Target: a volume per atom of 15.92 Å³ for LaLuCO (R3m), within 0.02 Å³. Calculations with PBEsol in VASP search over strain along [0001] under uniaxial stress. Runs can be made at -3, -1.5, 0, +1.5 and +3 % and at no other settings.

The search starts at 0 % and gets 16.02 Å³.

The value so far is too high. Since stretching a crystal usually gives it more volume, the next run uses −3 %, which gives 15.82 Å³.

A linear estimate from the last two runs puts the target near −1.5 %. The closest setting, −1.5 %, yields 15.92 Å³.

This is within tolerance of the target, 15.92 Å³, and the search ends after three runs.